Task: find the pressure at which the change in volume per atom of Ga2SeS2 (P-3m1) reached -2.854 %, within 0.200 %. Calculations were run with PBE+D3(BJ) in the unnamed plane-wave code. The runs were limited to 0.5, 1, 1.5 and 2 GPa. No other settings were possible.

The series began at 1.5 GPa, with a result of -3.816 %. Too low. With only one point the direction was not known, so a second run followed at 1 GPa, giving -2.801 %.

The result lay within the tolerance, so the search stopped there. Interpolated between runs: exactly -2.854 % at about 1.026 GPa.